Our question: among 14 crystals of space group Imm2, which one has a density of 4.951 g/cm³, to within 0.100 g/cm³? Each candidate is calculated separately with GFN1-xTB in tblite.

For every candidate, the mean atomic mass is already known. The table lists it.

| candidate | mean atomic mass (u) |
|---|---|
| Ga5As4N | 66 |
| GeC | 42 |
| NbMo3Se8 | 84 |
| SiGe7Sn2 | 77 |
| Ga2InAsP2 | 65 |
| Si4Ge3Sn3 | 69 |
| Al2GaP3 | 36 |
| AlGa4SbAs4 | 73 |
| GeSnC14 | 22 |
| SiGe3 | 61 |
| WSeS | 98 |
| TiW3Se2S6 | 79 |
| Ga2In3P5 | 64 |
| Si4Ge4SnC | 53 |

Among crystals of space group Imm2, earlier results show that the density is mostly higher when the mean atomic mass is higher. This guides our choice of candidate.

Starting with GeC, we get a density of 4.827 g/cm³. The result is below the target. Following the rule of thumb, we move to a higher mean atomic mass and choose Si4Ge4SnC (53 u), which gives 4.256 g/cm³. With Si4Ge4SnC, the search moved away from the target despite the rule of thumb. The mean atomic mass does not decide everything, and we continue. To bring the value up toward the target, we try SiGe3, with a higher mean atomic mass of 61 u. The result is 4.302 g/cm³. Since the value falls short, we look for a higher mean atomic mass. Si4Ge3Sn3 has 69 u, and its result is 4.462 g/cm³. From a linear estimate through the last two points, the target lay near a mean atomic mass of 93 u. The nearest candidate left was WSeS, with 98 u. Its result was 9.136 g/cm³. A linear estimate from the last two results suggests a mean atomic mass of about 72 u. Among the crystals still left, AlGa4SbAs4 is nearest, at 73 u. Its result is 4.927 g/cm³. After six runs, we have our answer: AlGa4SbAs4, with 4.927 g/cm³, meets the target of 4.951 g/cm³.